Biaxial strain in the (10-10) plane as a route to a target in-plane stress in ZnGeO3 (R3c)

The biaxial strain in the (10-10) plane is varied until the in-plane stress of ZnGeO3 (R3c) comes to −3.83 GPa, within 0.70 GPa. The runs use PET-OMat-S+D3(BJ) in UPET. The search is limited to the settings -2, -1, +1 and +2 %, since runs are possible there and nowhere else.

At +1 %, the first value is 3.30 GPa. The current result is too high, and more stretching needs more tensile stress. The search therefore continues with −2 %, which gives −7.56 GPa. A linear estimate from the last two runs points to about −1.0 %. The closest setting on offer is −1 %. It gives −3.62 GPa. That meets the target within the tolerance, so the search finishes with three runs.

The table below lists every run described above, in the order in which it was made.

| strain (%) | in-plane stress (GPa) |
|---|---|
| 1 | 3.30 |
| −2 | −7.56 |
| −1 | −3.62 |